I look for a density of 11.0 g/cm³, within 0.4 g/cm³, among 11 crystals of two elements. The calculations are done with PBE in VASP, one crystal at a time.

I already know the mean atomic mass of all candidates. Here it is:

```
candidate     structure  mean atomic mass (u)
Co2Ir      antifluorite                 103.4
Mg5Te2            P-6m2                  53.8
Ga2Si3             R-3c                  44.7
HfN2        cubic Laves                  68.8
PbO3         Cu3Au type                  63.8
AlRu               R-3m                  64.0
Mg4O              Pm-3m                  22.6
B3N               P-4m2                  11.6
NaCl               Cmmm                  29.2
LiH3             I4/mmm                   2.5
Pb2Se            rutile                 164.5
```

Within crystals of two elements, earlier results point to a trend: the mean atomic mass and the density mostly increase together. I choose the next candidate with this in mind.

My first choice is LiH3, with a result of 0.8 g/cm³. That is too low, so I turn to a crystal with a higher mean atomic mass: Co2Ir, at 103.4 u. It gives 11.5 g/cm³. The result is too high. The next candidate should have a lower mean atomic mass, so I take HfN2, with 68.8 u, and obtain 11.0 g/cm³. This is close enough to the target of 11.0 g/cm³, so I stop here with this crystal after three runs.